Searching films that contain arsenic for a chosen ionisation energy

We had 14 films that contain arsenic and wanted one with an ionisation energy of 4.91 eV, give or take 0.04 eV. Each candidate took its own LDA calculation in GPAW, one after the other. Before any of this, the crystal structures had been relaxed with PBEsol. Earlier calculations had already given us the band gap of all the candidates. They are listed here.

| candidate | crystal structure | film | band gap (eV) |
|---|---|---|---|
| Al2GaSbAs2(11-20) | P3m1 | 8.3 Å | 0.83 |
| AlGaInAs3(10-10) | – | 7 Å, As at the surface | 0.89 |
| AlGaAsN(11-20) | P3m1 | 3.6 Å | 2.20 |
| RhAsTe(001) | P2_13 | 6.2 Å | 0.30 |
| Al5As2P3(100) | Imm2 | 7.9 Å | 1.27 |
| Mg2AsCl(11-20) | R3m | 10.9 Å | 0.65 |
| Ga5As3P2(100) | Imm2 | 7.9 Å | 0.99 |
| Hg2AsI(11-20) | R3m | 6.8 Å | 1.58 |
| BeGeAsP(11-20) | R3m | 3.8 Å | 1.14 |
| Al4SbAs3(10-10) | – | 14 Å, Sb at the surface | 0.62 |
| In2SbAs(11-20) | R3m | 8.9 Å | 0.66 |
| Ga3AsP2(010) | Cm | 11.7 Å | 0.94 |
| GaTlAsP(11-20) | P3m1 | 4.1 Å | 1.61 |
| Al2GaAs2P(11-20) | P3m1 | 5.9 Å | 0.29 |

Earlier results for films that contain arsenic showed that those with a larger band gap mostly had a higher ionisation energy. We used that to guide the choice.

First up was Al4SbAs3(10-10). Its ionisation energy was 4.48 eV.

It was too low, so we went for a crystal with a larger band gap. That was BeGeAsP(11-20), at 1.14 eV, and it came out at 5.64 eV.

Joining the last two results with a straight line, we put the target at a band gap of roughly 0.81 eV. We took Al2GaSbAs2(11-20), the closest one left at 0.83 eV, and got 5.21 eV.

We drew a straight line through the last two points, which hit the target at a band gap of about 0.61 eV. The closest remaining candidate was Mg2AsCl(11-20) (0.65 eV), and it came out at 4.73 eV.

A straight line through the last two results put the target at a band gap of about 0.72 eV. Of the crystals left, In2SbAs(11-20) came nearest, with 0.66 eV, and it gave 4.92 eV.

This was the crystal we wanted, so we stopped there.